The question is which of 9 crystals of three elements has a Debye temperature of 343.67 K. A tolerance of 8.00 K is allowed. Each candidate is calculated one at a time with SevenNet-l3i5 in SevenNet. The table below lists the known mean atomic mass of each candidate.

```json
[
  {"candidate": "YGaN2", "structure": "Pmc2_1", "mean atomic mass (u)": 46.66},
  {"candidate": "GaB2As3", "structure": "P3m1", "mean atomic mass (u)": 52.68},
  {"candidate": "InCd2N", "structure": "R-3m", "mean atomic mass (u)": 88.41},
  {"candidate": "CsNbO3", "structure": "P4mm", "mean atomic mass (u)": 54.76},
  {"candidate": "TiMnGa2", "structure": "Cmmm", "mean atomic mass (u)": 60.56},
  {"candidate": "Zr2CO", "structure": "R-3m", "mean atomic mass (u)": 52.61},
  {"candidate": "Co3Ni2Cu3", "structure": "P2/m", "mean atomic mass (u)": 60.60},
  {"candidate": "In3As2P", "structure": "I-4m2", "mean atomic mass (u)": 87.55},
  {"candidate": "Al3NiCu", "structure": "P3m1", "mean atomic mass (u)": 40.64}
]
```

Earlier results for crystals of three elements show a pattern. Those with a higher mean atomic mass mostly have a lower Debye temperature. This guides the choice. The search begins with InCd2N. It gives 174.63 K. Too low. The next candidate needs a lower mean atomic mass. We take TiMnGa2, at 60.56 u. The result is 329.73 K. The result lies below the target. So we move to a lower mean atomic mass. CsNbO3, with 54.76 u, gives 309.97 K. The value for CsNbO3 moved further from the target. The tendency with mean atomic mass does not hold here. The search proceeds. Since the value was too low, YGaN2 was calculated next, as its mean atomic mass of 46.66 u was lower. The result was 340.48 K. That is the crystal we wanted. The search took four runs.